Which biaxial strain in the (001) plane gives ZrTiO4 (I-4m2) a volume per atom of 13.29 Å³, to within 0.03 Å³? Calculations with PET-OMat-S in UPET are used to find out. Consider only 0, +1.5, +3 and +4.5 %, since runs at any other setting are not possible here.

At +3 %, the calculation yields 13.47 Å³.

The current result is too high. It is known that stretching a crystal usually gives it more volume. The search therefore moves to +1.5 %, which gives 13.29 Å³.

The target is met at +1.5 %, where the calculation gives 13.29 Å³. This required two runs.